Among 10 crystals that contain chlorine, the task is to find one with a volume per atom of 43.597 Å³, within 0.500 Å³. The volume per atom is calculated with PET-MAD-S 1.6 in UPET, one candidate at a time.

The known mean atomic mass of all candidates is listed below.

| candidate | mean atomic mass (u) |
|---|---|
| ScP2S4Cl (P4/mmm) | 33.82 |
| CuCl (I4_1/amd) | 49.50 |
| Cu2ICl (P3m1) | 72.36 |
| CsKSnCl6 (F-43m) | 55.94 |
| Cs2NaScCl6 (Fm-3m) | 54.65 |
| LiCl (rock salt) | 21.20 |
| Cs2Pb2I3Cl3 (Pmm2) | 116.73 |
| InHCl2 (P4/mmm) | 46.68 |
| Li2HCl (R-3m) | 12.58 |
| BaCdCl2F2 (R-3m) | 59.77 |

Among crystals that contain chlorine, a higher mean atomic mass has mostly gone together with a larger volume per atom in earlier results, and the search uses this to choose the next candidate. First, Li2HCl is calculated, giving 13.191 Å³. That is too low. A candidate with a higher mean atomic mass is needed, so Cs2Pb2I3Cl3 (116.73 u) comes next and gives 43.863 Å³. This is the crystal the search was looking for.